This section finds, by PBEsol calculations in Quantum ESPRESSO, the share of In replaced by Ga at which the lattice parameter a of In2O3 (R-3c) comes within 0.03 Å of 5.41 Å. Calculations are available only at 0, 25, 50, 75 and 100 %.

Run 1: 100 %, result 5.00 Å.
Run 1 was placed at a boundary setting and returned a value below the target. All remaining candidates lie on one side of it. The next run, at 75 %, returned 5.13 Å.
The straight line through the previous two results meets the target at roughly 21 %, so the next run is at 25 %, the closest setting available. It gives 5.39 Å.
The deviation from the target 5.41 Å is within the tolerance, so the search stops here.

The table below gives every run in chronological order.

| share replaced (%) | a (Å) |
|---|---|
| 100 | 5.00 |
| 75 | 5.13 |
| 25 | 5.39 |